Density of ZrHfNbN3 (I4mm) as a function of biaxial strain in the (001) plane

Question: at which biaxial strain in the (001) plane does the density of ZrHfNbN3 (I4mm) reach 9.455 g/cm³, within 0.020 g/cm³? Answered by calculations with PBE in VASP. Restriction: the setting is limited to -0.8, 0, +0.8 and +1.6 %.

Run 1 (−0.8 %): 9.799 g/cm³.

The value is too high. Given that stretching a crystal usually lowers its density, the appropriate next setting is 0 %. The run with 0 % gives 9.679 g/cm³.

Estimate (straight line, last two runs): +1.49 %. Available setting closest to it: +1.6 %, with 9.442 g/cm³.

This is within the tolerance, and the search ends.